Question: which of 9 crystals that contain tin reaches a refractive index of 2.2, within 0.1? I answer it one calculation at a time, with LDA in VASP. Each candidate's band gap, taken from earlier calculations, is shown below.

```
candidate     structure  band gap (eV)
TiSnO4           I4_1md           1.61
SnO2              Fd-3m           1.74
Ba2ZrSnO6         Fm-3m           4.29
SnS2              I-42d           1.45
SnSiO4               Pc           2.67
SnSiO3             Amm2           0.85
MgSnO3             P4mm           1.38
TiPtSn     half-Heusler           0.80
Ca2TiSnO6          I4/m           3.30
```

Previous results for crystals that contain tin link band gap and refractive index. Those with a larger band gap mostly have a lower refractive index, and I choose on that basis. I start with TiPtSn. Its refractive index comes out at 4.5. The result is above the target, so the next pick has a larger band gap. That is Ba2ZrSnO6, with 4.29 eV, and it gives 2.1. This is the crystal I was looking for.